# Search over biaxial strain in the (100) plane for the mean nearest-neighbour distance of CuAg2Sn (P2_1/m)

Target: a mean nearest-neighbour distance of 2.696 Å for CuAg2Sn (P2_1/m), to within 0.001 Å. Variable: biaxial strain in the (100) plane. Calculations: LDA, VASP 6.6.1. Calculations are available only at 0, +1.5, +3 and +4.5 %.

Run 1: 0 %, result 2.708 Å.

Run 1 was placed at a boundary setting and returned a value above the target. All remaining candidates lie on one side of it. The next run, at +1.5 %, returned 2.707 Å.

Since the change was in the right sense but too small, +3 % is tried next, giving 2.696 Å.

This is within the tolerance of the target, and the search ends.

Complete list of runs, in order of execution:

```
strain (%)  mean nearest-neighbour distance (Å)
0                                         2.708
1.5                                       2.707
3                                         2.696
```